For Ga4InAs2P3 (R3m), the question is at which biaxial strain in the (10-10) plane the volume per atom reaches 22.064 Å³, within 0.050 Å³. Calculations with MACE-MPA-0+D3(BJ) in MACE answer it one run at a time. It helps to keep in mind that the calculations cover just -2, -1, 0, +1 and +2 %, and nothing beyond these settings.

At +1 %, the starting point, the result is 22.641 Å³. It is known that stretching a crystal usually gives it more volume. Because the result obtained so far is too high, the next run uses 0 %, and it yields 22.367 Å³.

A linear estimate from the last two runs puts the target near -1.1 %. The nearest setting we can use is -1 %, and it yields 22.099 Å³. The target of 22.064 Å³ has now been reached closely enough, and the search finishes after three runs.